The question is what thickness of a film with (0001) faces brings the mean nearest-neighbour distance of Bi (R-3m) to 3.0751 Å, give or take 0.0005 Å. It is settled by r2SCAN calculations in VASP. The choice is restricted to 3.9, 7.8, 11.6 and 15.5 Å.

First run at 11.6 Å: the result is 3.0737 Å.

That is too low, and one run does not show which way to go. A second run at 7.8 Å gives 3.0751 Å. This lies close enough to the target of 3.0751 Å, and the search stops after two runs.